# Minimum direct gap of LaY4N5 (R-3m) as a function of biaxial strain in the (0001) plane

The question here is at which biaxial strain in the (0001) plane the minimum direct gap of LaY4N5 (R-3m) reaches 0.484 eV, within 0.005 eV. We answer it with calculations using PBE in the unnamed code. Results can be looked up for the settings -1, 0, +1 and +2 %, but not for any intermediate setting.

The search begins with a run at 0 %. The result is 0.450 eV.

Too low. Since one point says nothing about the direction, we make a second run at +2 %, which gives 0.484 eV.

Since this is within the tolerance, the search is complete.